The task is to find the pressure that gives Li2TiMoO6 (P4/mmm) a lattice parameter a of 3.8176 Å within 0.0060 Å. Each run is a PBE calculation in the unnamed code. Runs are restricted to the following settings: 0, 5, 10 and 20 GPa.

The first run is at 0 GPa and gives 3.8517 Å.

So far the value is too high. The next setting follows from the fact that pressure usually shortens the lattice parameters, which points to 5 GPa. Its result is 3.8190 Å.

At 5 GPa the result is 3.8190 Å, so the target is met after two runs.